Screening films that contain fluorine by minimum direct gap

To find which of 9 films that contain fluorine reaches a minimum direct gap of 5.413 eV (within 0.080 eV), I calculated candidates one after the other using r2SCAN+D3(BJ)-ATM in the unnamed plane-wave code. Here is the mean nearest-neighbour distance for each candidate, taken from earlier calculations:

| candidate | crystal structure | film | mean nearest-neighbour distance (Å) |
|---|---|---|---|
| GaInF6(11-20) | R-3 | 12.9 Å | 1.8880 |
| SrF2(311) | fluorite | 8.8 Å | 2.3609 |
| KSrCO3F(11-20) | P-6m2 | 10.5 Å | 1.8174 |
| KF(110) | rock salt | 20.6 Å | 2.6119 |
| Li2TiF6(001) | P4_2/mnm | 4.5 Å | 1.8760 |
| KCaCO3F(11-20) | P-6m2 | 10.3 Å | 1.7619 |
| K2NaAlF6(110) | Fm-3m | 8.6 Å | 2.0164 |
| BaZnF4(010) | Cmc2_1 | 21.8 Å | 2.0976 |
| RbSbF6(11-20) | R-3 | 11.6 Å | 2.0198 |

For films that contain fluorine, previous results suggest that the mean nearest-neighbour distance and the minimum direct gap mostly rise together. Candidates with a larger mean nearest-neighbour distance should therefore have a larger minimum direct gap, and I chose on that basis. Starting with KF(110), I got a minimum direct gap of 5.521 eV. With the result too high, SrF2(311) came next because of its smaller mean nearest-neighbour distance (2.3609 Å). It gave 5.904 eV. Contrary to the rule of thumb, SrF2(311) ended up further from the target, so other things besides the mean nearest-neighbour distance matter too. With the result too high, BaZnF4(010) came next because of its smaller mean nearest-neighbour distance (2.0976 Å). It gave 5.415 eV. This one fits, and the search ended after three runs.